Here we look for the pressure at which the volume per atom of KYS2 (R-3m) equals 24.07 Å³, within 0.10 Å³, based on PBEsol calculations in Quantum ESPRESSO 7.5. Runs are available only at the following settings: 0, 2, 4 and 6 GPa.

The first run, at 0 GPa, gives 24.96 Å³. Going to 2 GPa is the natural next step, because the value is too high and pressure lowers the volume per atom. The run at 2 GPa gives 24.01 Å³. That is within the tolerance, so the search ends here. By interpolation between the runs, 24.07 Å³ exactly corresponds to about 1.87 GPa.